For 13 crystals that contain selenium, the band gap is computed one by one with r2SCAN using the unnamed plane-wave code, until a value of 1.28 eV within 0.05 eV is found. The candidates are listed below together with their known mean atomic mass.

| candidate | structure | mean atomic mass (u) |
|---|---|---|
| Cd2TeSe | P-4m2 | 108 |
| CdHg3SeS3 | Amm2 | 111 |
| Hg5Te3Se2 | R3m | 154 |
| ZnCu2SiSe4 | I-4 | 67 |
| Zn3Cd8HgSe10S2 | P1 | 90 |
| Cd4Se3S | P3m1 | 90 |
| ZnBeSe2 | P-4m2 | 58 |
| LiInSe2 | R-3m | 70 |
| Zn2GaAgSe4 | I-42m | 78 |
| SnSe | CsCl type | 99 |
| MgAg2GeSe4 | I-4 | 79 |
| Li2GeSe3 | Cm | 54 |
| Y2CuPSe2 | I-4m2 | 72 |

Among crystals that contain selenium, those with a higher mean atomic mass have mostly been found to have a smaller band gap. The choice is guided accordingly.

The first crystal calculated is Hg5Te3Se2, with a band gap of 0.00 eV.

Since the result is too low, a lower mean atomic mass is required. The candidate CdHg3SeS3 (111 u) gives 0.00 eV.

The value falls short of the target. Next, LiInSe2 is chosen for its lower mean atomic mass (70 u), and 1.28 eV is obtained.

This is the crystal that was sought, and the search ends after three runs.